Which of 14 crystals of two elements has an elastic constant C11 of 83.22 GPa, to within 9.00 GPa, is determined by calculating one candidate after another with PBEsol+D3(BJ) in GPAW 26.7.0.

The candidates are listed below together with their mean nearest-neighbour distance, taken from earlier calculations.

```
candidate             mean nearest-neighbour distance (Å)
Al2Au (antifluorite)                                 2.58
AlAs (wurtzite)                                      2.44
MgO (rock salt)                                      2.09
LiH (rock salt)                                      1.96
BaHg (CsCl type)                                     3.48
SrHg (CsCl type)                                     3.34
ZnO (zinc blende)                                    1.96
Li2S (antifluorite)                                  2.42
GaAs (wurtzite)                                      2.44
CaHg (CsCl type)                                     3.17
ZnSe (zinc blende)                                   2.42
GaBi (zinc blende)                                   2.71
GaSb (zinc blende)                                   2.62
ZnO (rock salt)                                      2.12
```

The choice of the next candidate was guided by earlier results for crystals of two elements, according to which the elastic constant C11 mostly falls as the mean nearest-neighbour distance rises. The first candidate is AlAs, for which an elastic constant C11 of 132.78 GPa is obtained. A crystal with a larger mean nearest-neighbour distance is required because the result lies above the target. GaBi, with a mean nearest-neighbour distance of 2.71 Å, is calculated next and gives 66.83 GPa. Assuming a linear relation between the last two points, the target corresponds to a mean nearest-neighbour distance of roughly 2.64 Å. Among the candidates left, GaSb is closest at 2.62 Å, and it yields 87.25 GPa. As this value lies within the tolerance of the target, the search among the crystals was concluded with this candidate.